For LaAlO3 (cubic perovskite), the aim is to find the biaxial strain in the (001) plane at which the density comes to 6.60 g/cm³ within 0.01 g/cm³. Calculations with PBEsol, carried out in Quantum ESPRESSO 7.5, settle the matter. It should be kept in mind that the available settings are restricted to -1.5, -0.75, 0, +0.75 and +1.5 %, and no calculation can be performed between or beyond them.

We begin at -0.75 %, where the calculation gives 6.66 g/cm³. It is known that stretching a crystal usually lowers its density. With the current value too high, this fixes the side on which the search must continue, and the run with +0.75 % returned 6.54 g/cm³.

On a linear estimate based on the last two runs the target lies at roughly 0.00 %. Of the settings available, 0 % comes closest, and there the result is 6.60 g/cm³. The value is within the tolerance, so the search stops at this point.

All of these calculations are gathered in the table that follows, in the order in which they were performed.

\begin{tabular}{lr}
\hline
strain (\%) & density (g/cm³) \\
\hline
-0.75 & 6.66 \\
0.75 & 6.54 \\
0 & 6.60 \\
\hline
\end{tabular}